The transverse strain of Si2Ge3Sn (P3m1) depends on the strain along [0001] under uniaxial stress. We seek the setting that gives 0.155 %, within 0.030 %, using calculations with SevenNet-l3i5 in SevenNet 0.13.0. The admissible settings for a run are -1, -0.5, +0.5 and +1 %. No other values can be treated.

The calculation at +1 %, our starting point, gives -0.264 %. We know from physics that a crystal that is stretched in one direction usually shrinks across it. With the present value too low, the appropriate next setting is +0.5 %, and the calculation there gives -0.126 %. Drawing a straight line through the two most recent points, we expect the target at roughly -0.52 %. The closest setting we can use is -0.5 %. It gives 0.154 %. This agrees with the target within the tolerance, and the search concludes.